Finding the share of Si replaced by Ge at which Si (diamond) reaches a target lattice parameter a

Calculations at the PET-MAD-S 1.6 level in UPET were used to locate the share of Si replaced by Ge at which Si (diamond) attains a lattice parameter a of 5.471 Å, to within 0.010 Å. Runs can be carried out only at 0, 12.5, 50, 87.5 and 100 %, with no intermediate settings.

A first calculation at 100 % gives a value of 5.688 Å. With the first run placed at one end of the range of settings and its result too high, all remaining candidates lie on a single side. Among them, 50 % comes next, and it gives 5.554 Å.

According to a linear estimate from the last two runs, the target is reached at about 19 %. At 12.5 %, the closest available setting, we find 5.470 Å. Since this is within the tolerance, the search is complete after three runs.